Out of 11 crystals that contain magnesium, the aim was to find one with a shear modulus of 11.25 GPa, allowing 2.00 GPa. Candidates were calculated one after another with PET-OMat-S in UPET.

The table below lists the mean nearest-neighbour distance of each candidate, taken from earlier calculations.

```
candidate   structure  mean nearest-neighbour distance (Å)
Mg2CdHgTe4         Cm                               2.8319
MgZr4AlC2       P-6m2                               2.5165
Mg2TeSe         P-6m2                               2.8566
CaMgSi2Ge2        R3m                               2.6240
CaMg3H8          Immm                               1.9733
MgFe2B2        I4/mmm                               2.0951
Li2Mg4NiPt       R-3m                               2.7429
MgVPBr         P4/mmm                               2.5984
MgHfAs2         I-42d                               2.6115
CsYMg8           C2/m                               3.1766
MgZn3Cd2O6       P3m1                               2.0256
```

The choice was guided by earlier results for crystals that contain magnesium: among them, a larger mean nearest-neighbour distance mostly came with a lower shear modulus.

We began with MgVPBr and obtained 36.17 GPa. Being too high, the result led to the choice of CsYMg8, a crystal with a larger mean nearest-neighbour distance of 3.1766 Å, which yielded 10.92 GPa. This crystal fell within the tolerance, so the search was complete after two runs.